The question here is at which biaxial strain in the (001) plane the strain normal to the plane of LaAl2BiO6 (I-42m) reaches 1.529 %, within 0.100 %. We answer it with CHGNet 0.3.0 calculations in the chgnet package. Only a fixed set of settings is available for runs, namely -1.5, -0.75, +0.75 and +1.5 %.

At +0.75 %, the first calculation gives -0.653 %.

Given that a crystal that is stretched in a plane usually gets thinner across it, and with the last value too low, the search moves on to -1.5 %. That run gives 1.526 %. That lands within the tolerance, so we are done after two runs.